Goal: find the biaxial strain in the (001) plane that brings the density of states near the Fermi level of Ti2WMoSi4 (Pm) to 0.52 states/eV per atom, give or take 0.01 states/eV per atom. Method: PBE, code: GPAW 26.7.0. The setup allows runs at 0, +1, +2 and +3 % and at nothing in between.

Starting point: 0 %, which gives 0.55 states/eV per atom. The first run sat at one end of the available range and came out too high, so only settings on one side remain. The next run uses +1 % and gives 0.50 states/eV per atom. Between the neighbouring settings 0 % and +1 % the result passes through 0.52 states/eV per atom, but neither run lands within the tolerance. The nearest is +1 % with 0.50 states/eV per atom. A straight line between the two results puts the crossing at about +0.6 %. No setting is found.